The formation energy of crystals of four elements: a search for a set value

We look for a formation energy of -1.857 eV/atom, within 0.090 eV/atom, among 12 crystals of four elements. Each candidate is calculated separately. The method is PBE, the program Quantum ESPRESSO 7.5. The table gives the known mean atomic mass of each candidate.

| candidate | structure | mean atomic mass (u) |
|---|---|---|
| ZnCdSn2O6 | Cm | 51.12 |
| MgPb4Se4S | I4mm | 120.10 |
| TaCoIrRu | Pmmm | 133.29 |
| GaCuSn2O6 | R3 | 46.67 |
| Lu2GaInO6 | P-6m2 | 63.05 |
| Li2HfWO6 | C2 | 47.22 |
| Mg4ZnCdAs4 | P-4m2 | 57.47 |
| LaZn2AlAs | P4/nmm | 74.31 |
| ZnCd5SeS5 | P3m1 | 72.23 |
| RbYMn2O6 | P-6m2 | 38.02 |
| TiVP4O14 | P1 | 22.33 |
| Al2In3As2P3 | R3m | 64.12 |

Among crystals of four elements, a higher mean atomic mass mostly goes with a higher formation energy. Earlier results show this. It guides our choice.

First we calculate Mg4ZnCdAs4. Its formation energy is -0.384 eV/atom. This lies above the target. So we move to a lower mean atomic mass. TiVP4O14 has 22.33 u and gives -2.338 eV/atom. Linear estimate puts the mean atomic mass at about 30.98 u, so RbYMn2O6 (38.02 u) is next. It gives -1.888 eV/atom. With this crystal the search is complete.